This search goes through 13 crystals that contain hafnium until one reaches a maximum zone-centre phonon frequency without LO shift of 402 cm⁻¹ within 10 cm⁻¹. Calculations use PBEsol in VASP, one candidate at a time.

Previous calculations provide the mean nearest-neighbour distance of every candidate, as listed below.

```
candidate           mean nearest-neighbour distance (Å)
Hf4CN (Cmmm)                                       2.23
SrLiHfBiO6 (F-43m)                                 2.21
HfTiSn2O6 (I4mm)                                   2.01
SrCaHf2O6 (Amm2)                                   2.11
HfNbW2N4 (P3m1)                                    2.15
ZrHfSi2O8 (P-4m2)                                  1.83
KLaHf2O6 (P4/mmm)                                  2.20
Hf3SiO8 (Immm)                                     1.91
Li5HfAs2N (P4/mmm)                                 2.23
Zr2HfN3 (I4/mmm)                                   2.24
HfPtRuSi2 (I-4m2)                                  2.46
BaHfN2 (R3m)                                       2.13
HfTiSi4 (F222)                                     2.58
```

Earlier results for crystals that contain hafnium show that those with a larger mean nearest-neighbour distance mostly have a lower maximum zone-centre phonon frequency without LO shift. This guides the choice of the next candidate.

The search begins with Li5HfAs2N, whose maximum zone-centre phonon frequency without LO shift is 617 cm⁻¹. Too high. The next candidate, HfPtRuSi2, has a larger mean nearest-neighbour distance of 2.46 Å and gives 578 cm⁻¹. That is too high, so a crystal with a larger mean nearest-neighbour distance comes next: HfTiSi4, with a mean nearest-neighbour distance of 2.58 Å. It gives 405 cm⁻¹. It is the crystal that was looked for, found after three runs.